### Tuning the density of states near the Fermi level of TiCu (WC type) through the biaxial strain in the (0001) plane

The density of states near the Fermi level of TiCu (WC type) should come to 0.94 states/eV per atom, within 0.01 states/eV per atom. The question is which biaxial strain in the (0001) plane achieves this, and PBEsol calculations in GPAW 26.7.0 settle it. The calculations could be run only at -2.4, -1.6, -0.8 and 0 %.

At -1.6 %, the first calculation yields 0.98 states/eV per atom.

That is too high. A single run does not show which way to go, so a second run follows at -0.8 %. It gives 1.03 states/eV per atom.

A linear estimate from the last two runs puts the target near -2.24 %. We run at -2.4 %, the nearest setting. The result is 0.94 states/eV per atom.

This result is close enough to the target of 0.94 states/eV per atom. The search is over after three runs.